Among 10 crystals of three elements, we search for one with a density of 5.85 g/cm³, within 0.10 g/cm³. Candidates are calculated one at a time with r2SCAN+D3(BJ) in the unnamed plane-wave code.

The candidates, with their known mean atomic mass:

| candidate | mean atomic mass (u) |
|---|---|
| SeCO (R3m) | 35.66 |
| AgGaS2 (I-42d) | 60.43 |
| Al2AsP (R3m) | 39.96 |
| MgSnO2 (Pm) | 43.75 |
| CaMg3Se4 (Cm) | 53.61 |
| Sb2PI (P3m1) | 100.35 |
| ScAlN2 (P4/mmm) | 24.99 |
| Mg4TeS3 (Pm) | 40.12 |
| Ta2Al5Ag (P4/mmm) | 75.58 |
| InB3N4 (Imm2) | 25.41 |

Among crystals of three elements, a higher mean atomic mass has mostly gone with a higher density in earlier results. The search uses this as a guide. First, ScAlN2 is calculated: 4.19 g/cm³. This is too low, so a crystal with a higher mean atomic mass is next: CaMg3Se4, at 53.61 u. It gives 3.19 g/cm³. The result for CaMg3Se4 moved away from the target, against the rule of thumb, so the mean atomic mass does not decide alone. The search continues. Since the value falls short of the target, Sb2PI follows, with a higher mean atomic mass (100.35 u) and a result of 5.85 g/cm³. The result meets the target of 5.85 g/cm³ within tolerance, and the search ends with this crystal after three runs.